We run VASP 6.6.1 with PBE on CsPt2Se3 (R-3m) and change the pressure until the lattice parameter c lands on 20.742 Å, within 0.100 Å. The runs are limited to 0, 2, 4 and 6 GPa, and nothing in between.

Our first try is at 0 GPa, and it comes out at 21.866 Å.

Right now we are too high. Here the physics helps: pressure usually shortens the lattice parameters. That points us to 4 GPa, which gives 19.984 Å.

A straight line through our last two results says about 2.4 GPa. We pick 2 GPa, the setting nearest to it, and get 20.700 Å.

This one lands close enough to 20.742 Å, inside the tolerance, and the search ends.